Determination of the biaxial strain in the (0001) plane that sets the density of states near the Fermi level of HfVN2 (P-6m2)

For HfVN2 (P-6m2), the biaxial strain in the (0001) plane is varied until the density of states near the Fermi level equals 0.379 states/eV per atom within 0.009 states/eV per atom. Each run uses LDA in GPAW 26.7.0. For this search, runs are limited to -1.2, 0, +1.2 and +2.4 %.

The first run, at 0 %, gives 0.423 states/eV per atom.

Too high. A second run at -1.2 % is needed to see which way the value moves. It gives 0.375 states/eV per atom.

The result matches 0.379 states/eV per atom within the tolerance. The search ends here.